For TiNb2WO8 (Cm), the pressure is sought at which the mean nearest-neighbour distance equals 1.898 Å to within 0.001 Å. The runs use PBEsol in the unnamed code. Calculations can be done at 0, 3, 6 and 9 GPa and at no other setting.

A first calculation at 6 GPa yields 1.904 Å. It is known that pressure usually brings the atoms closer together. With the current value too high, the search continues at 9 GPa, which yields 1.898 Å. This is within the tolerance, and the search ends.